For Tl2Au (I4/mcm), the question is at which share of Tl replaced by Ga the lattice parameter a reaches 6.85 Å, within 0.20 Å. Calculations with PBE in GPAW answer it one run at a time. Only the following settings can be computed: 0, 25, 75 and 100 %.

At 75 %, the starting point, the result is 6.45 Å. This falls short of the target. One result alone cannot tell us the direction to go, so we try 100 % next and get 6.33 Å. That step moved the result away from the target. Turning around, we try 0 % and get 7.43 Å. With the target caught between 0 % and 75 %, a run at 25 % comes next. The result is 7.20 Å. Here the search comes up empty. The results for 25 % and 75 % lie on either side of 6.85 Å, and there is no setting between them to try. Neither is within the tolerance, though 25 % is the closer one, with 7.20 Å. Joining the two results with a straight line gives an estimate of about 48 %.